This entry records a search for the biaxial strain in the (111) plane at which CoGe (P2_13) attains a volume per atom of 12.01 Å³ to within 0.02 Å³, using r2SCAN in GPAW. For this question the available runs cover -0.75, 0, +0.75 and +1.5 % only.

The opening run is made at -0.75 % and comes out at 11.91 Å³. The value so far is too low, and since stretching a crystal usually gives it more volume, the next setting to try is +0.75 %, which gives 12.13 Å³.

Taking a straight line through the previous two runs, the target falls at about -0.07 %, and the closest setting that can be used, 0 %, produces 12.02 Å³. This result lies within the tolerance, and the search ends.